The aim is a volume per atom of 15.54 Å³ for HfTiSi2 (P2_1/m), within 0.01 Å³, by changing the strain along [100] under uniaxial stress. Each setting was calculated with PET-OMAD-S, using UPET 0.3.1. Since the calculations can only be done at -2.4, -1.6, -0.8 and 0 %, the question really comes down to which of these settings gets closest.

At 0 %, the starting point, the result is 15.68 Å³. The current result is too high, and stretching a crystal usually gives it more volume. Putting those two together, the next setting to try was −1.6 %. It gave 15.54 Å³. That is close enough to 15.54 Å³, so no further runs were needed.